## The formation energy across crystals of space group Fm-3m that contain tungsten: locating a target value

The target is a formation energy of 0.5525 eV/atom ± 0.1000 eV/atom. Among 10 crystals of space group Fm-3m that contain tungsten, candidates are calculated one by one using PBEsol (SIESTA). From earlier calculations, the candidates have the following mean nearest-neighbour distances:

| candidate | mean nearest-neighbour distance (Å) |
|---|---|
| K2WCl6 | 2.599 |
| RbKW2O6 | 2.134 |
| Au3W | 2.789 |
| Ba2NiWS6 | 2.535 |
| Sr2ZnWO6 | 2.109 |
| AuW3 | 2.761 |
| Ba2NiWO6 | 2.131 |
| Ba2NiWSe6 | 2.662 |
| Ba2ZnWO6 | 2.138 |
| Rb2WCl6 | 2.615 |

Candidates are ordered using a trend found earlier for crystals of space group Fm-3m that contain tungsten, in which a larger mean nearest-neighbour distance mostly goes with a higher formation energy.

The search starts with Sr2ZnWO6: -2.6750 eV/atom. The last value lies below the target. Moving to a larger mean nearest-neighbour distance, Au3W (2.789 Å) is calculated, and 0.5150 eV/atom is obtained. With this result, the crystal matching the target of 0.5525 eV/atom is found.